**A crystal with a specified minimum direct gap from among crystals of space group R3m**

Calculations with VASP 6.6.1 at the r2SCAN level were carried out candidate by candidate to find which of 13 crystals of space group R3m has a minimum direct gap of 2.091 eV within 0.100 eV. For each candidate, the table below gives the volume per atom obtained in earlier calculations.

| candidate | volume per atom (Å³) |
|---|---|
| In7As6P | 28.1 |
| AlGa2In2P5 | 22.4 |
| Al3InSb2P2 | 26.1 |
| ZrHf2Ti2O10 | 10.2 |
| HfSiC2 | 13.1 |
| ZnHgS2 | 22.7 |
| ZrTiPb2O6 | 13.5 |
| Zn4CdS5 | 20.6 |
| Mg4Zn3O7 | 9.5 |
| GeC | 11.9 |
| In7As5P2 | 27.7 |
| SnPb3Te4 | 34.6 |
| Li2HN | 8.2 |

In earlier results for crystals of space group R3m, crystals with a larger volume per atom mostly had a smaller minimum direct gap, which guides the selection here. The first candidate is Al3InSb2P2, with a calculated minimum direct gap of 0.865 eV. Since the result falls short of the target, we moved to a smaller volume per atom and calculated Zn4CdS5 (20.6 Å³), obtaining 2.119 eV. Since this lies within the tolerance, this crystal is the one that was looked for, and two runs were needed in all.